This search targets a mean nearest-neighbour distance of 2.1274 Å (within 0.0040 Å) for FeP4 (C2/c) by varying the biaxial strain in the (001) plane. All runs use PET-OMat-S in UPET. Calculations were feasible at -4.5, -3, -1.5 and 0 % and at no other setting.

At 0 %, the first calculation yields 2.2024 Å. At this point my result was too high. It is known that stretching a crystal usually moves its atoms apart, so the next setting I chose was −1.5 %, and it yielded 2.1766 Å. From a linear estimate based on the last two runs, I expect the target near −4.4 %. I run the closest available setting, −4.5 %, and obtain 2.1256 Å. This matches the target of 2.1274 Å within the tolerance, so I stopped the search after three runs.